The target for NbC (rock salt) is a density of 7.477 g/cm³, within 0.020 g/cm³. The setting to find is the biaxial strain in the (001) plane, and PBE calculations in VASP are used for it. The available settings are 0, +1, +2 and +3 %, and no others.

The first run, at 0 %, gives 7.737 g/cm³.

The value so far is too high. Since stretching a crystal usually lowers its density, the next setting to try is +2 %. It gives 7.487 g/cm³.

That is within the tolerance, so the search stops here.